### Choosing the strain along [100] under uniaxial stress that gives BaZnSO (Cmcm) a target mean nearest-neighbour distance

The mean nearest-neighbour distance of BaZnSO (Cmcm) is to be brought to 2.2821 Å, within 0.0004 Å, by choosing the strain along [100] under uniaxial stress. Calculations use r2SCAN in the unnamed code. Only the settings -3, -2, -1 and 0 % are available for calculation.

At −2 %, the first run yields 2.2789 Å. The search has so far given a value that is too low. We used the fact that stretching a crystal usually moves its atoms apart to choose the next setting. That setting is 0 %. The result is 2.2849 Å. Drawing a straight line through the last two runs gives about −0.9 %. At −1 %, the nearest available setting, the result is 2.2819 Å. The deviation from 2.2821 Å is within the tolerance. In total, the search took three runs.